The aim is to find, among 11 crystals that contain scandium, a crystal whose band gap is 4.232 eV to within 0.200 eV. Candidates are calculated one after another using PW91 in SIESTA.

Values of the volume per atom, known from earlier calculations, are listed for all candidates below.

\begin{tabular}{lrr}
\hline
candidate & structure & volume per atom (Å³) \\
\hline
ScN & P6\_3/mmc & 13.56 \\
Sc2Si2O7 & C2/m & 11.74 \\
LaScO3 & Pnma & 13.52 \\
Sc3PbC & Pm-3m & 18.99 \\
SrCaScVO6 & I-4 & 12.09 \\
ScInO3 & P6\_3/mmc & 13.27 \\
ScV2BrN2 & P-6m2 & 13.21 \\
ScTaIn2As2 & F222 & 20.01 \\
Sc3AlO6 & R3 & 11.01 \\
SrSc2PbO6 & P4/mmm & 14.19 \\
ScGaP2 & P3m1 & 23.68 \\
\hline
\end{tabular}

Earlier results for crystals that contain scandium show that those with a larger volume per atom mostly have a smaller band gap. This relation guides the choice of the next candidate. Calculation begins with ScInO3, which gives 2.082 eV. The result is too low, so a crystal with a smaller volume per atom is taken next: Sc3AlO6, with a volume per atom of 11.01 Å³. It gives 4.340 eV. This is the crystal that was sought, and the search ends here.